## Biaxial strain in the (0001) plane as a control on the minimum direct gap of Ga8Se5S3 (P3m1)

The task is to find the biaxial strain in the (0001) plane at which Ga8Se5S3 (P3m1) has a minimum direct gap of 2.881 eV, to within 0.060 eV. The calculations use HSE06@PBE in GPAW 26.7.0. Structure relaxation was done separately, with PBE+D3(BJ), before these runs. The choice of settings is limited to -4.5, -3, -1.5 and 0 %.

The first run, at 0 %, gives 1.606 eV. The first result, taken at an end of the range, was too low. This leaves only one direction open. Running with -3 % gives 2.429 eV. Fitting a straight line to the last two results puts the target near -4.6 %. The run at -4.5 %, the nearest setting, gives 2.854 eV. The result lies within the tolerance, and the target of 2.881 eV is met after three runs.